**Adjusting isotropic strain to reach a target energy above the undeformed crystal for BaZrO3 (cubic perovskite)**

Goal: an energy above the undeformed crystal of 24 meV/atom for BaZrO3 (cubic perovskite), within 3 meV/atom, by adjusting the isotropic strain. All runs use PBE in the unnamed plane-wave code. In this workflow I am limited to the settings -3, -2.4, -1.8, -1.2 and -0.6 %.

Starting at -3 %, I get 63 meV/atom. The value so far is too high. Since the energy rises as the crystal is deformed further, I moved to -1.8 %, which gave 22 meV/atom. The value is within the tolerance, which completes the search in two runs.